This section finds the share of Zn replaced by Cd that gives Zn5Te2Se2S (Cm) a Young's modulus of 65 GPa, within 1 GPa. All runs used PET-OMat-S as implemented in UPET. Only 0, 20, 60, 80 and 100 % are available as settings for the runs.

A first calculation at 80 % yields 44 GPa. Too low. The next run, at 100 %, shows which way to go: it gives 40 GPa. The value moved away from the target. The next run, at 20 % on the other side, gives 59 GPa. The step was in the right direction but too short. A run at 0 % gives 65 GPa. The result is close enough to 65 GPa, so no further runs were needed.